Our question concerns TaInPCl (single layer): what biaxial strain in its plane brings its mean nearest-neighbour distance to 2.5423 Å, give or take 0.0010 Å? To find out, we run PBE calculations in VASP. Only -1.5, 0, +1.5 and +3 % are available as settings for the runs, and any answer must be chosen from among them.

As a starting point we take 0 %, and the result is 2.5346 Å.

Our current result is too low, and we know that stretching a crystal usually moves its atoms apart. This tells us which side of the range to search, and the next run, with +1.5 %, gives 2.5416 Å. This lies within the tolerance of the target, so the search ends here.